Searching among crystals that contain thorium for a wanted Young's modulus

Here we search 12 crystals that contain thorium for one with a Young's modulus of 67.7 GPa, with a tolerance of 9.0 GPa. Each step is a PET-MAD-S 1.6 calculation in UPET 0.3.1 for a single candidate. The table below lists the formation energy of each candidate, taken from earlier calculations.

| candidate | structure | formation energy (eV/atom) |
|---|---|---|
| ThBi | NiAs type | -0.7097 |
| ThVB4 | Cmmm | -0.7207 |
| Th3AlGa2Rh3 | Amm2 | -0.9806 |
| ThCu2Ge2 | P4/nmm | -0.4984 |
| Th3YN4 | Pm-3m | -1.8136 |
| ThGeSe | I4/mmm | -1.5025 |
| ThLaRu6B4 | P6/mmm | -0.5267 |
| Th3ScAs4 | Pm-3m | -1.5306 |
| ThCu2Si2 | P4/nmm | -0.5375 |
| ThY3 | Cu3Au type | 0.0414 |
| ThNCl | P4/nmm | -2.4810 |
| Th2Ag | I4/mcm | -0.1872 |

When we look at earlier results for crystals that contain thorium, a higher formation energy tends to go with a lower Young's modulus. That gives us a sensible way to choose.

To begin, we take Th3ScAs4, which gives 139.1 GPa. To bring the value down toward the target, we try Th3AlGa2Rh3, with a higher formation energy of -0.9806 eV/atom. The result is 104.8 GPa. From a linear estimate through the last two points, the target lay near a formation energy of -0.3857 eV/atom. The nearest candidate left was ThCu2Ge2, with -0.4984 eV/atom. Its result was 100.8 GPa. The result is above the target. Following the rule of thumb, we move to a higher formation energy and choose Th2Ag (-0.1872 eV/atom), which gives 66.5 GPa. This crystal matches the target closely enough, and the search is complete.